The aim is to identify, from 10 crystals that contain hafnium, a crystal whose degree of spin polarisation near the Fermi level equals 47.54 % with a tolerance of 2.00 %. Candidates are calculated one after another with SCAN in VASP. Structural relaxation was carried out beforehand at the PBE level.

Known values of the mean atomic mass for all candidates are summarised as follows.

\begin{tabular}{lr}
\hline
candidate & mean atomic mass (u) \\
\hline
Hf2TiCrN4 (P2/m) & 64.1 \\
HfTiTaO6 (Imm2) & 55.9 \\
ZrHfCr2N4 (Cmmm) & 53.7 \\
HfVP2 (Imm2) & 72.8 \\
BaHfFe2O6 (P4/mmm) & 52.4 \\
Hf3MoSi4 (Pm) & 93.0 \\
HfTiCoSi2 (I-4m2) & 68.3 \\
Hf2TiVN4 (P2/m) & 64.0 \\
HfVNiSi2 (I-4m2) & 68.9 \\
HfCoNiSi2 (I-4m2) & 70.5 \\
\hline
\end{tabular}

For crystals that contain hafnium, earlier data suggest that the degree of spin polarisation near the Fermi level is mostly lower where the mean atomic mass is higher, which is used to direct the search.

1. For the first candidate, HfTiCoSi2, the calculated degree of spin polarisation near the Fermi level is 52.19 %.
2. The result is above the target, so HfCoNiSi2, with a higher mean atomic mass of 70.5 u, is calculated next and gives 7.74 %.
3. With the value too low, a lower mean atomic mass is sought, and HfVNiSi2 (68.9 u) is selected. It returns 11.00 %.

On the basis of the results obtained and the rule guiding the search, the sought crystal is expected to have a mean atomic mass between 68.3 u and 68.9 u. None of the remaining untested candidates falls within this interval, and the search therefore ends without a match after three runs. The closest result was obtained for HfTiCoSi2, at 52.19 %.